The density of Zn2TeSe (P3m1) as a function of biaxial strain in the (0001) plane: locating a target value

Using Stillinger-Weber in LAMMPS, we search for the biaxial strain in the (0001) plane at which the density of Zn2TeSe (P3m1) equals 5.266 g/cm³, give or take 0.009 g/cm³. Calculations are available only at 0, +1, +2 and +3 %, so the answer has to be one of these settings.

The search opens with a run at 0 %, which gives 5.462 g/cm³. +2 % is the next choice: the value is too high, and stretching a crystal usually lowers its density. It yields 5.334 g/cm³.

Fitting a straight line to the last two runs puts the target at about +3.1 %. We take +3 %, as close as we can get, and find 5.272 g/cm³. Since this is within the tolerance of the target value, the search is complete after three runs.